At what strain along a shortest lattice vector under uniaxial stress does the ionisation energy of GeSnO4 (single layer) reach 8.84 eV, within 0.01 eV? To be settled by rSCAN calculations in VASP 6.6.1. These calculations use geometries relaxed earlier with PBEsol. Possible settings for the runs: -1.6, -0.8, 0, +0.8 and +1.6 % only.

Began at 0 % and got 8.93 eV.

Too high so far, and one run does not show which way to move. Second run at +0.8 %: 8.88 eV.

A straight line through the last two runs reaches the target at about +1.44 %. Nearest available setting is +1.6 %, which gives 8.84 eV.

Inside the tolerance, so search finished. Total: three runs.